This search looked for the pressure that gave ScNbAs2 (P-6m2) a lattice parameter c of 12.6853 Å, within 0.0100 Å. The lattice parameter c was calculated with PBEsol, using VASP 6.6.1. Calculations could be done only for the settings 0, 2.5, 5, 7.5 and 10 GPa, and no values between or beyond these were available.

The search began at 2.5 GPa, with a result of 12.7927 Å. At this point the value was too high. From physics, pressure usually shortens the lattice parameters. Following this, 5 GPa was run next and gave 12.7396 Å. A linear estimate based on the last two runs gave about 7.6 GPa. The run at the nearest available setting, 7.5 GPa, gave 12.6906 Å. This met the target of 12.6853 Å within the tolerance, so the search was complete.